# Target volume per atom for CsSnIBrCl (P4/mmm): search over strain along [100] under uniaxial stress

The search looks for the strain along [100] under uniaxial stress that brings the volume per atom of CsSnIBrCl (P4/mmm) to 41.32 Å³ within 0.07 Å³, using r2SCAN calculations in VASP. Calculations can be run at -2.4, -1.2, 0, +1.2 and +2.4 % and at no other settings.

Starting at +2.4 %, the result is 41.86 Å³. The value is too high, and stretching a crystal usually gives it more volume. The next setting is therefore +1.2 %, with a result of 41.48 Å³. Since the last step fell short, the next run goes on to −1.2 % and gives 40.74 Å³. The target lies between the results at −1.2 % and +1.2 %, so the next run is at 0 %, between them. It gives 41.11 Å³. No setting meets the tolerance. 0 % and +1.2 % are neighbours whose results bracket 41.32 Å³, and the closer of the two is +1.2 % at 41.48 Å³. Linear interpolation places the target near +0.7 %.